We want a mean nearest-neighbour distance of 2.0041 Å for YGaN2 (P3m1), within 0.0010 Å. The setting to change is the biaxial strain in the (11-20) plane. All runs are PBEsol calculations in VASP. The available settings are -2.25, -1.5, -0.75 and 0 %. Runs at any other setting are not possible.

We start at 0 %. The result is 2.0192 Å. With the value too high, and knowing that stretching a crystal usually moves its atoms apart, we choose -0.75 %. This run gives 2.0111 Å. A straight line through the last two runs reaches the target at about -1.40 %. The nearest available setting is -1.5 %. It gives 2.0040 Å. The result lies within the tolerance of the target value. We stop.